My goal was a mean nearest-neighbour distance of 2.054 Å for CsW3O9 (P6/mmm), within 0.001 Å, by adjusting the strain along [0001] under uniaxial stress. I did the calculations in SevenNet 0.13.0 at the SevenNet-l3i5 level. Of all the settings, only -1, -0.5, 0, +0.5 and +1 % are open to me for runs.

I began with +1 %, which gave 2.065 Å. The last result was too high, and since stretching a crystal usually moves its atoms apart, 0 % was the sensible next setting. That run gave 2.058 Å. A linear estimate from the two latest runs gives about -0.57 %. The nearest available setting is -0.5 %, and there the result was 2.054 Å. This meets the target of 2.054 Å within the tolerance, and I ended the search after three runs.